# Selecting among films with (001) faces by surface energy

The aim is to find, among 15 films with (001) faces, a crystal whose surface energy comes to 2.1 J/m² within 0.1 J/m². The surface energy of one candidate at a time is calculated with PBEsol in VASP 6.6.1.

Earlier calculations supply the mean nearest-neighbour distance of the candidates, and the table below gathers these values.

```json
[
  {"candidate": "LaTe(001)", "crystal structure": "rock salt", "film": "9.6 Å", "mean nearest-neighbour distance (Å)": 3.1090},
  {"candidate": "GeO2(001)", "crystal structure": "rutile", "film": "8.7 Å", "mean nearest-neighbour distance (Å)": 1.8214},
  {"candidate": "Ag(001)", "crystal structure": "fcc", "film": "8.1 Å", "mean nearest-neighbour distance (Å)": 2.8394},
  {"candidate": "VC(001)", "crystal structure": "rock salt", "film": "6.2 Å", "mean nearest-neighbour distance (Å)": 1.9970},
  {"candidate": "AuSn2(001)", "crystal structure": "I4/mmm", "film": "12.9 Å", "mean nearest-neighbour distance (Å)": 2.9710},
  {"candidate": "In(001)", "crystal structure": "I4/mmm", "film": "13.6 Å", "mean nearest-neighbour distance (Å)": 3.2695},
  {"candidate": "TiMoN2O2(001)", "crystal structure": "C2/m", "film": "6.3 Å", "mean nearest-neighbour distance (Å)": 1.8283},
  {"candidate": "CsCl(001)", "crystal structure": "rock salt", "film": "3.4 Å", "mean nearest-neighbour distance (Å)": 3.4501},
  {"candidate": "HfTa2C3(001)", "crystal structure": "I4/mmm", "film": "20.2 Å", "mean nearest-neighbour distance (Å)": 2.1970},
  {"candidate": "SiO2(001)", "crystal structure": "P4_12_12", "film": "5.3 Å", "mean nearest-neighbour distance (Å)": 1.5723},
  {"candidate": "ZnF2(001)", "crystal structure": "rutile", "film": "7.8 Å", "mean nearest-neighbour distance (Å)": 1.9417},
  {"candidate": "Si(001)", "crystal structure": "I4_1/amd", "film": "22.4 Å", "mean nearest-neighbour distance (Å)": 2.4383},
  {"candidate": "RbF(001)", "crystal structure": "rock salt", "film": "8.4 Å", "mean nearest-neighbour distance (Å)": 2.7788},
  {"candidate": "AlGaO3(001)", "crystal structure": "C2/m", "film": "5.6 Å", "mean nearest-neighbour distance (Å)": 1.7800},
  {"candidate": "Ti3Sn2Sb2(001)", "crystal structure": "C2/m", "film": "10.7 Å", "mean nearest-neighbour distance (Å)": 2.7356}
]
```

Since earlier results for films with (001) faces show that those with a larger mean nearest-neighbour distance mostly have a lower surface energy, the mean nearest-neighbour distance served as a guide in choosing the next candidate. The search begins with CsCl(001), and the calculation gives 0.1 J/m². That result is too low, so the next candidate is a crystal with a smaller mean nearest-neighbour distance: SiO2(001), whose mean nearest-neighbour distance is 1.5723 Å. It gives 2.1 J/m². This crystal is the one that was looked for, and the search stopped here.